### A computational search of crystals of space group Pmc2_1 for a specified Young's modulus

Among 8 crystals of space group Pmc2_1, the aim is a Young's modulus of 79 GPa (tolerance 4 GPa). Candidates are calculated one by one using PBE in the unnamed code. Previous calculations provide the following values of formation energy for the candidates:

| candidate | formation energy (eV/atom) |
|---|---|
| Ni2SiGe | −0.3842 |
| NiIrSi2 | −0.5981 |
| MgZnO2 | −2.0267 |
| PdPtSiGe | −0.5104 |
| TiPtSi2 | −0.5074 |
| Ga2SbP | −0.2378 |
| NiPtSiGe | −0.4828 |
| Ga2SbAs | −0.2233 |

Guided by earlier results for crystals of space group Pmc2_1, in which the Young's modulus is mostly lower where the formation energy is higher, the search proceeds accordingly.

For NiPtSiGe, the first candidate, the Young's modulus comes out as 180 GPa. This is too high, so a crystal with a higher formation energy follows: Ga2SbAs, with −0.2233 eV/atom. It gives 80 GPa. The search concludes with this crystal, which matches the target.